The task is to bring the strain normal to the plane of Cd5Se2S3 (Cm) to 4.003 %, within 0.400 %, by changing the biaxial strain in the (001) plane. Each run is a PET-OMAD-S calculation in UPET. We can only run the calculation at -3, -1.5, +1.5 and +3 %. No other settings are available.

Our first calculation is at +1.5 %. It yields -1.978 %.
So far the result is too low. Because a crystal that is stretched in a plane usually gets thinner across it, the next setting is -1.5 %. It gives 1.969 %.
By a straight line through the last two runs, the target lies near -3.0 %. The nearest setting is -3 %. It yields 3.852 %.
It is within the tolerance. So three runs were enough to reach the target.

The following table collects the runs described above. The first run made is at the top.

```
strain (%),normal strain (%)
1.5,-1.978
-1.5,1.969
-3,3.852
```